Among 12 single layers that contain sulfur, we seek one whose electron affinity is 4.58 eV, within 0.07 eV. Calculations with HSEsol in VASP check the candidates one at a time. The crystal structures were relaxed beforehand with a different method, PBEsol. Earlier calculations give the band gap of each candidate. The table lists them.

```
candidate,band gap (eV)
Sb4Se5S,1.55
HfS3,1.85
NbReMo2S8,2.22
InS,2.86
ZrTiSeS2O3,1.41
In2Sb6Te5Se6S,0.89
ZrS3,1.91
GeSnSe2S2,1.05
CdBi2S4,1.71
ZrHf4SnS12,1.51
In2S3,2.65
W2MoS6,2.42
```

Earlier results for single layers that contain sulfur show a pattern. Those with a larger band gap mostly have a smaller electron affinity. This guides the choice of the next candidate. The search begins with ZrHf4SnS12. The calculation gives 5.53 eV. To bring the value down, we need a larger band gap. W2MoS6 has 2.42 eV and gives 3.81 eV. A linear estimate points to a band gap near 2.01 eV. The nearest remaining candidate is ZrS3, with 1.91 eV. Its result is 4.65 eV. This crystal is the one that was sought, and the search stops.